Si3GeO8 (C2/m): the biaxial strain in the (100) plane that gives the wanted density

The biaxial strain in the (100) plane at which the density of Si3GeO8 (C2/m) reaches 4.69 g/cm³, within 0.01 g/cm³, is sought by calculations with PBEsol in VASP. No settings other than -1, 0, +1 and +2 % were considered in the runs.

Starting at 0 %, a value of 4.79 g/cm³ is obtained.

The result is too high, and stretching a crystal usually lowers its density. The next setting is therefore +2 %, for which 4.69 g/cm³ is obtained.

The target is thus met within the tolerance after two runs.